### Finding the biaxial strain in the (001) plane that gives SiGe2SnO8 (Pm) a target mean nearest-neighbour distance

For SiGe2SnO8 (Pm), we search for the biaxial strain in the (001) plane that gives a mean nearest-neighbour distance of 1.8790 Å within 0.0006 Å, using PET-OMat-S+D3(BJ) in UPET 0.3.1. The data set contains runs at -1, -0.5, 0, +0.5 and +1 % only.

At 0 %, the first calculation yields 1.8726 Å. The value so far is too low. Since stretching a crystal usually moves its atoms apart, the search moves to +0.5 %, which gives 1.8760 Å. A straight line through the two latest runs hits the target at roughly +0.94 %. At +1 %, the nearest available setting, the result is 1.8792 Å. This lies within the tolerance, so the search stops.